The question is at which shear strain between [001] and [010] the mean nearest-neighbour distance of Al2Ga3InAs6 (C2) reaches 2.4925 Å, within 0.0008 Å. Calculations with PBE in GPAW are used to answer it. The accessible settings are limited to 0, +1.8, +3.6 and +5.4 %.

The initial run is made at 0 % and gives 2.5014 Å. The first run used an extreme setting, and its value was too high. Only settings on one side therefore remain. The next run uses +3.6 %. It gives 2.4929 Å. The target of 2.4925 Å is thus met within the tolerance. The search ends after two runs.